### Which of the crystals of three elements has the wanted Debye temperature

The aim is to find, among 8 crystals of three elements, a crystal whose Debye temperature is 124.3 K, to within 20.0 K. Candidates are calculated one after the other using PBEsol in VASP.

Earlier calculations already give the mean nearest-neighbour distance for every candidate, as listed here.

```
candidate  structure  mean nearest-neighbour distance (Å)
Ca3MgO4       P4/mmm                               2.2334
Si2CO6            C2                               1.4878
ZnCdTe2        P-4m2                               2.6846
CsAuCl3       I4/mmm                               2.5917
In2HgS4          I-4                               2.4863
CuAgPt2       P4/mmm                               2.7156
Ti8CN3          Cmmm                               2.0628
Ta3NbP4           C2                               2.5122
```

For crystals of three elements, earlier results point to a simple pattern: the mean nearest-neighbour distance and the Debye temperature tend to move in opposite directions. A larger mean nearest-neighbour distance mostly means a lower Debye temperature, and the choice follows from that.

The first candidate is Si2CO6, and its Debye temperature comes out as 692.5 K.

Since the result is above the target, a crystal with a larger mean nearest-neighbour distance comes next. In2HgS4, at 2.4863 Å, gives 196.0 K.

A linear estimate based on the last two results gives a mean nearest-neighbour distance of about 2.6305 Å. Since CsAuCl3 is nearest among those left, at 2.5917 Å, it is calculated next and gives 129.5 K.

That is close enough to 124.3 K, which makes this the crystal the search was after.